**Finding the biaxial strain in the (110) plane that gives Ge4SnTe2Se3 (I4mm) a target volume per atom**

We want to find the biaxial strain in the (110) plane at which Ge4SnTe2Se3 (I4mm) has a volume per atom of 26.59 Å³, to within 0.10 Å³, using MACE-MPA-0 in MACE. The calculations can only be carried out at -2, -1, 0, +1 and +2 %, so the answer has to come from among these settings.

Starting from 0 %, the result is 26.14 Å³. Our current value is too low. Physics points the way here: stretching a crystal usually gives it more volume. Following that, we moved to +2 % and obtained 27.10 Å³.

From a straight line through the previous two points, the target should lie at roughly +0.9 %. Running at the nearest setting, +1 %, gives 26.62 Å³. With that, the result sits within the tolerance of the target, and the search closes after three runs.